Screening films that contain tantalum for a target ionisation energy

Task: find which of 9 films that contain tantalum has an ionisation energy of 8.341 eV, within 0.200 eV. Ionisation energy is calculated one candidate at a time with HSE06 in VASP 6.6.1. Crystal structures were relaxed beforehand with r2SCAN.

The table lists the band gap of every candidate, taken from earlier calculations.

| candidate | crystal structure | film | band gap (eV) |
|---|---|---|---|
| TaAs(110) | I4_1md | 6.1 Å | 0.15 |
| LiTaO2(11-20) | P6_3/mmc | 4.3 Å | 0.34 |
| TaVO5(010) | P2_1/m | 3.7 Å | 3.32 |
| TaInO4(010) | P2/c | 11.6 Å | 4.76 |
| Mg2TaN3(010) | C2/m | 4.6 Å | 0.27 |
| TaNbP2(010) | Pc | 9.4 Å | 0.22 |
| LiTaO3(11-20) | R3c | 5.2 Å | 5.43 |
| Ta2CoO6(001) | P4_2/mnm | 9.0 Å | 3.51 |
| ScTaO4(100) | I-4m2 | 3.9 Å | 5.81 |

Earlier results for films that contain tantalum show that those with a larger band gap mostly have a higher ionisation energy. This guides the choice of the next candidate.

First run: LiTaO2(11-20), giving 3.232 eV.

To raise the value, ScTaO4(100) (band gap 5.81 eV, so larger) is tried: 8.401 eV.

The result lies within the tolerance, so the search stops at this crystal.